### Finding the biaxial strain in the (001) plane at which Sr2TiSnO6 (I4/m) reaches a target mean nearest-neighbour distance

At what biaxial strain in the (001) plane is the mean nearest-neighbour distance of Sr2TiSnO6 (I4/m) 2.105 Å, to within 0.002 Å? We find out with MACE-MPA-0 calculations in MACE. Runs are possible only at -2.4, -1.2, 0, +1.2 and +2.4 %.

A run at +2.4 % opens the search with 2.126 Å. The value so far is too high. Since stretching a crystal usually moves its atoms apart, the next run uses 0 %. It gives 2.115 Å. A linear estimate places the target at about -2.2 %. Since -2.4 % is the nearest available setting, the next run uses it and gives 2.094 Å. By a straight line through the two latest runs, the target falls at about -1.1 %. The closest setting, -1.2 %, yields 2.104 Å. That is within the tolerance. The search ends after four runs.